The question was at which pressure the change in volume per atom of SrTiO3 (P4mm) comes to -2.45 %, within 0.30 %. I answered it by calculations with PBEsol in VASP 6.6.1. As it stands, we can compute results at 5, 10, 15 and 20 GPa and at no other settings.

I began at 15 GPa, which gave -6.85 %.

The result is too low, but a single run cannot indicate the direction. A second run at 10 GPa gave -4.87 %.

A linear estimate based on the last two runs gives about 3.9 GPa, so I took the nearest available setting, 5 GPa. It gave -2.66 %.

With this result the target is met within the tolerance, after three runs.